## A target bulk modulus among crystals that contain lithium

The aim was to find, among 12 crystals that contain lithium, one whose bulk modulus is 34.97 GPa to within 5.00 GPa, calculating candidates one after another with PET-OMat-S in UPET 0.3.1. From earlier calculations, the candidates have the following values of volume per atom.

| candidate | structure | volume per atom (Å³) |
|---|---|---|
| LiTiS2 | R-3m | 16.1 |
| Cs2Li2Br3Cl | P4mm | 33.6 |
| LiAgSnSb2 | P-4m2 | 28.4 |
| Li6MnCoN4 | I222 | 9.0 |
| Li2MnCoP2 | P-4m2 | 13.4 |
| Li2ScTiRh4 | R-3m | 14.2 |
| LiY3Mg2Pd2 | R-3m | 23.9 |
| LiCdAsO4 | I-4 | 15.1 |
| RbLi4La | P6/mmm | 35.9 |
| Li2TaSbO6 | P4/m | 11.5 |
| Li3Ge2 | P4/mbm | 17.0 |
| Li4GaNi5 | P4/m | 11.2 |

For crystals that contain lithium, earlier results show a lower bulk modulus mostly where the volume per atom is larger, so this trend guides the search.

For LiY3Mg2Pd2, the first candidate, the bulk modulus is 43.00 GPa. This is too high, so we turned to a crystal with a larger volume per atom: LiAgSnSb2, whose volume per atom is 28.4 Å³, gives 37.89 GPa. With this the target of 34.97 GPa is met within the tolerance, and this crystal is the answer.